Picking a crystal by electron affinity among films that contain antimony

In this exercise, the electron affinity of 11 films that contain antimony is calculated one at a time with PBE+D3 in CP2K until one comes within 0.03 eV of 4.33 eV. The crystal structures were relaxed beforehand with PBEsol, a different method from the one used for these values. Earlier calculations give the band gap of each candidate, listed in the table below.

```
candidate        crystal structure                     film  band gap (eV)
In3BiSb2(10-10)                  –  12 Å, Bi at the surface            0.4
InSb(10-10)                      –  12 Å, Sb at the surface            0.6
GaAlSb2(100)                 P-4m2                   19.6 Å            0.6
GaInSb2(11-20)                P3m1                    6.7 Å            0.5
In3Sb2As(10-10)                  –  12 Å, As at the surface            0.6
Si6Sb2N4O3(010)                  –   8 Å, Sb at the surface            1.4
Al2SbAs(11-20)                P3m1                    4.2 Å            1.7
AlIn2Sb3(100)                I-4m2                    4.5 Å            1.1
In3Sb2P(10-10)                   –   12 Å, P at the surface            0.4
Ga4InSb5(11-20)                R3m                    8.8 Å            0.6
Ga3Sb2As(11-20)               P3m1                    4.2 Å            1.1
```

The choice is guided by earlier results for films that contain antimony, where a smaller electron affinity is mostly found together with a larger band gap. The search begins with In3Sb2P(10-10), whose electron affinity is 4.48 eV. The result is too high, so the search moves to a larger band gap. For GaInSb2(11-20), with 0.5 eV, the value is 4.31 eV. The search among the candidates therefore ends with this crystal, whose result lies within the tolerance.